Among 12 crystals of three elements, which one reaches a maximum zone-centre phonon frequency without LO shift of 766.70 cm⁻¹, within 40.00 cm⁻¹? Candidates are calculated one by one with r2SCAN in the unnamed code. Earlier calculations give the volume per atom of every candidate, listed below.

\begin{tabular}{lr}
\hline
candidate & volume per atom (Å³) \\
\hline
LiAl2Co (Heusler) & 12.27 \\
AlBiO3 (R32) & 12.15 \\
Al3BiO6 (R3) & 9.98 \\
TiCo2Ge (Heusler) & 12.22 \\
Mn3PO7 (R3m) & 11.57 \\
AlInBi2 (Amm2) & 28.38 \\
HgCdTe2 (P3m1) & 35.41 \\
LiTaO3 (R-3) & 11.17 \\
Pb2SO5 (C2/m) & 15.72 \\
InAg2Au (P-6m2) & 18.86 \\
MgCdSe2 (I-42d) & 27.51 \\
HfPtSi (half-Heusler) & 18.66 \\
\hline
\end{tabular}

For crystals of three elements, earlier results suggest that a larger volume per atom usually comes with a lower maximum zone-centre phonon frequency without LO shift, so the choice follows that trend.

A first run on AlBiO3 yields 628.29 cm⁻¹.

Too low. Moving to a smaller volume per atom, the next candidate is Al3BiO6 at 9.98 Å³, giving 754.86 cm⁻¹.

Close enough: this is the crystal that was wanted.